Which of 15 crystals that contain gallium has a band gap of 0.5 eV, within 0.1 eV? We calculate the band gap for one candidate at a time with r2SCAN in the unnamed code. All calculations use structures relaxed beforehand with PBEsol. The table below lists the known mean atomic mass for every candidate.

```
candidate,structure,mean atomic mass (u)
Ga2AsP,I-42d,61.3
AlGa3Sb4,Pm,90.4
La2Al2GaAs,Imm2,79.4
AlGaNi4Re2,C2/m,88.0
Sc3GaIn2N6,P3m1,43.2
LuScGa2O6,Cm,45.5
YAlGaN3,P3m1,37.9
AlGa2InBi3As,Cm,122.9
Sc3Al2GaN6,C2/m,28.5
Al2Ga4Sb2PN3,Pm,54.1
VGa2,P6/mmm,63.5
GaIn3As2N2,P-4m2,74.0
Sc2GaInSiO8,Cm,33.1
Rb4NbGaF12,P-3m1,40.7
LuGaO3,R3,58.5
```

Earlier results for crystals that contain gallium show that those with a higher mean atomic mass mostly have a smaller band gap. This guides the choice of the next candidate.

For the first candidate, Rb4NbGaF12, the calculation yields a band gap of 3.8 eV. Since the value is too high, the next choice is AlGa3Sb4, with a higher mean atomic mass of 90.4 u. The calculation returns 0.5 eV. This crystal is the one the search looks for, so the search ends here.